**Finding the biaxial strain in the (10-10) plane that gives TiCoO3 (R-3) a wanted in-plane stress**

We want the in-plane stress of TiCoO3 (R-3) to come to 3.4 GPa, within 0.8 GPa, by changing the biaxial strain in the (10-10) plane. Calculations with MACE-MPA-0 in MACE 0.3.16 show when it does. The choice is limited to -3, -1.5, +1.5 and +3 %, the only settings at which runs can be made.

The first run, at +3 %, gives 8.0 GPa. So far the result is too high. We know that more stretching needs more tensile stress, so we move to −1.5 % and get −3.9 GPa. A linear estimate from the last two runs points to about +1.3 %, so we run at +1.5 %, the closest setting, and get 4.0 GPa. That is close enough to 3.4 GPa, so we stop.